**Selecting among crystals of space group P3m1 by Debye temperature**

This memo describes a search among 10 crystals of space group P3m1 for a crystal whose Debye temperature is 335.61 K, within 20.00 K. Each candidate is calculated in turn with r2SCAN in the unnamed code.

Earlier calculations give the mean nearest-neighbour distance of each candidate, as listed below.

```
candidate   mean nearest-neighbour distance (Å)
NbVC                                     2.0903
GaIn3N4                                  2.0743
Hf2WCN2                                  2.2279
HfNbSi                                   2.5652
TiNb2MoN4                                2.1824
FeCoRuGe                                 2.4757
Nb2WCN2                                  2.1973
Zn3CdTe3Se                               2.6263
Al2GaN3                                  1.9010
Zn2CdHgS4                                2.4043
```

Since earlier results for crystals of space group P3m1 mostly pair a larger mean nearest-neighbour distance with a lower Debye temperature, the mean nearest-neighbour distance of each candidate serves as a guide to its Debye temperature.

The first candidate is Nb2WCN2, and its Debye temperature comes out at 705.49 K. The result is above the target. We therefore move to a crystal with a larger mean nearest-neighbour distance, namely HfNbSi (2.5652 Å), which gives 295.56 K. A straight line through the last two results puts the target at a mean nearest-neighbour distance of about 2.5293 Å. Of the candidates left, FeCoRuGe comes nearest, at 2.4757 Å, and it gives 462.32 K. The search stops here. Based on the results collected and the rule used for the search, the crystal we are looking for should have a mean nearest-neighbour distance between 2.4757 Å and 2.5652 Å, but no candidate that has not yet been tried lies in that interval. The nearest value found was 295.56 K, for HfNbSi.